At which biaxial strain in the (0001) plane does the strain normal to the plane of Si3Ge3N8 (P-6) come to 0.749 %, within 0.070 %? This was answered with PBEsol calculations in VASP 6.6.1. Runs were possible only at -1.6, -0.8, +0.8 and +1.6 %.

The search started at −0.8 %, which gave 0.354 %.

The value so far was too low. Since a crystal that is stretched in a plane usually gets thinner across it, the next run used −1.6 %, which gave 0.735 %.

This was within the tolerance, and the search for 0.749 % ended after two runs.